# Finding a crystal with a given maximum zone-centre phonon frequency without LO shift among crystals of space group Pmm2

Which of 11 crystals of space group Pmm2 has a maximum zone-centre phonon frequency without LO shift of 314 cm⁻¹, within 20 cm⁻¹? We calculate the maximum zone-centre phonon frequency without LO shift for one candidate at a time, with PET-MAD-S 1.6 in UPET. Earlier calculations give the bulk modulus of each candidate. The table lists them.

| candidate | bulk modulus (GPa) |
|---|---|
| TaWMo2P4 | 199.1 |
| AlGaSbN | 82.8 |
| TlCdAg2 | 52.6 |
| Zn3CdTe3S | 48.2 |
| KLaAl2Ge2 | 55.8 |
| TiTaSi2 | 145.7 |
| Ge5C3 | 133.1 |
| Al4As3P | 70.4 |
| Be2Cd4Te5Se | 45.6 |
| Si5Ge2Pb5 | 52.5 |
| GeSn2Pb | 41.6 |

The choice follows a trend from earlier results for crystals of space group Pmm2: a higher bulk modulus mostly comes with a higher maximum zone-centre phonon frequency without LO shift.

1. The search begins with TlCdAg2, at a maximum zone-centre phonon frequency without LO shift of 135 cm⁻¹.
2. Too low. AlGaSbN has a higher bulk modulus, 82.8 GPa. Its result is 736 cm⁻¹.
3. We draw a straight line through the last two points. It predicts the target near a bulk modulus of 61.6 GPa. The closest remaining candidate is KLaAl2Ge2 (55.8 GPa). Its result is 382 cm⁻¹.

Compare the remaining candidates with the range from 52.6 GPa to 55.8 GPa. The results so far and the search rule put the wanted bulk modulus inside this range. No untried candidate lies inside it. The search therefore ends without a result. Of the crystals computed, KLaAl2Ge2 gives the closest value, 382 cm⁻¹.